Among 10 crystals of two elements, the task is to find one with a band gap of 3.38 eV, within 0.10 eV. Candidates were run with PBE+D3(BJ) in Quantum ESPRESSO, one by one. The geometries used here come from an earlier relaxation with PBE, not with the method that produced the tabulated values.

The table below gives the mean atomic mass of each candidate, which is known beforehand.

```json
[
  {"candidate": "ZnS", "structure": "zinc blende", "mean atomic mass (u)": 49},
  {"candidate": "CsI", "structure": "CsCl type", "mean atomic mass (u)": 130},
  {"candidate": "Ga2O3", "structure": "C2/m", "mean atomic mass (u)": 37},
  {"candidate": "Al5Hg", "structure": "P2/m", "mean atomic mass (u)": 56},
  {"candidate": "InAs", "structure": "Immm", "mean atomic mass (u)": 95},
  {"candidate": "ZnAu4", "structure": "R-3m", "mean atomic mass (u)": 171},
  {"candidate": "GaN", "structure": "zinc blende", "mean atomic mass (u)": 42},
  {"candidate": "CuAu5", "structure": "R32", "mean atomic mass (u)": 175},
  {"candidate": "Si3N4", "structure": "Fd-3m", "mean atomic mass (u)": 20},
  {"candidate": "GaN", "structure": "NiAs type", "mean atomic mass (u)": 42}
]
```

The choice is guided by earlier results for crystals of two elements. In these, crystals with a higher mean atomic mass mostly have a smaller band gap.

1. The search begins with GaN (NiAs type), which gives 1.08 eV.
2. That is too low, so a crystal with a lower mean atomic mass comes next: Si3N4, with a mean atomic mass of 20 u. It gives 3.34 eV.

This crystal meets the target of 3.38 eV and is the one we wanted. The search took two runs.